This search looks for the thickness of a film with (11-20) faces giving ScAlN2 (P3m1) a mean nearest-neighbour distance of 1.910 Å, with a tolerance of 0.001 Å. Each run is a SevenNet-0 calculation in SevenNet 0.13.0. We can run at 5, 6.7, 8.3 and 10 Å and at no other settings.

First run at 5 Å: 1.895 Å. As the opening run used the end-most setting and the result was too low, the search can only go one way from here. 6.7 Å gave 1.896 Å. The value moved towards the target without reaching it, so we go further, to 8.3 Å, and get 1.910 Å. This meets the target of 1.910 Å to within the tolerance, and the search ends.